To find which of 16 crystals that contain selenium has a band gap of 0.54 eV, within 0.07 eV, we run r2SCAN calculations in GPAW 26.7.0 on one candidate at a time. Here is the formation energy of each candidate, as found in earlier calculations.

```
candidate     structure  formation energy (eV/atom)
Cd2TeSe          P4/mmm                     -0.4831
Hf2SeN2           P-3m1                     -1.8755
SnPb5Se6           C2/m                     -0.6259
Pd4Se3S5             R3                     -0.2659
Cd2Pb2TeSeS2       Amm2                     -0.5483
Ge4Sn3Te6Se          Cm                     -0.1429
Mg2Cd2Te3Se        Fmm2                     -0.8770
Hg2PbTe2Se           Cm                     -0.3028
CsCu4Se3         P4/mmm                     -0.4643
Zn3PbSe2S2         Cmm2                     -0.7159
HfTiSe4          P2_1/m                     -1.2821
AgSbTeSe          I-4m2                     -0.0759
Mg3Te2Se           C222                     -1.0708
SnPb3Te2Se2        C2/m                     -0.5041
Pb10SeS9           C2/m                     -0.6831
ZrSnSe4            Cmmm                     -0.8354
```

In earlier results for crystals that contain selenium, the band gap mostly falls as the formation energy rises, so a higher formation energy points to a smaller band gap. This guides our choice. First comes Hf2SeN2: 0.90 eV. The result is above the target, so we move to a higher formation energy. The crystal HfTiSe4, at -1.2821 eV/atom, gives 0.61 eV. So this is the crystal we wanted, found after two runs.